Calculations with SevenNet-l3i5, performed in SevenNet 0.13.0, are used to determine the pressure at which the maximum zone-centre phonon frequency without LO shift of Cd2SeS (P3m1) equals 250.46 cm⁻¹ to within 0.60 cm⁻¹. Within this study, a crystal can be evaluated at 0, 0.5, 1, 1.5 and 2 GPa only.

At 0 GPa, the initial calculation yields 242.74 cm⁻¹.

The first run used the extreme setting, and the value it gave is too low. Only settings on one side of the range remain, so 1 GPa is tried next. It gives 248.70 cm⁻¹.

The last two results, joined by a straight line, point to about 1.30 GPa. Calculation at the nearest available setting, 1.5 GPa, returns 251.68 cm⁻¹.

Although 250.46 cm⁻¹ lies between the results for 1 GPa and 1.5 GPa, which are adjacent among the available settings, neither result falls within the tolerance. Of the two, 1.5 GPa comes closest, with 251.68 cm⁻¹. Interpolating linearly gives an estimate of about 1.30 GPa.